## The pressure at which CsBr (CsCl type) reaches the wanted volume per atom

The question was which pressure brings the volume per atom of CsBr (CsCl type) to 33.914 Å³, give or take 0.400 Å³. I answered it with r2SCAN+D3(BJ) runs in VASP 6.6.1. Keep in mind that the settings are limited to 0, 2, 4 and 8 GPa.

I started at 0 GPa. That gave 39.384 Å³. We are too high at this point. It is known that pressure lowers the volume per atom. That points to 4 GPa, which gives 33.641 Å³.

This lies within the tolerance of the target. The search took two runs. Interpolating between runs, exactly 33.914 Å³ would be reached at about 3.81 GPa.